### Which pressure gives Si (diamond) the wanted volume per atom

Question: at which pressure does the volume per atom of Si (diamond) reach 19.90 Å³, within 0.04 Å³? Calculations with PBEsol in Quantum ESPRESSO answer it. Runs are available only at 0, 1, 2 and 3 GPa.

The search starts at 0 GPa. The result is 20.03 Å³. The value is too high, and pressure lowers the volume per atom. So 2 GPa comes next. It gives 19.62 Å³.

A linear estimate from the last two runs puts the target at about 0.6 GPa. The next run is at 1 GPa, the nearest setting. Result: 19.82 Å³. No setting meets the target. The target of 19.90 Å³ lies between the results for 0 GPa and 1 GPa, but neither is within the tolerance. The closest is 1 GPa, with 19.82 Å³. A straight line between the two results reaches 19.90 Å³ at about 0.6 GPa.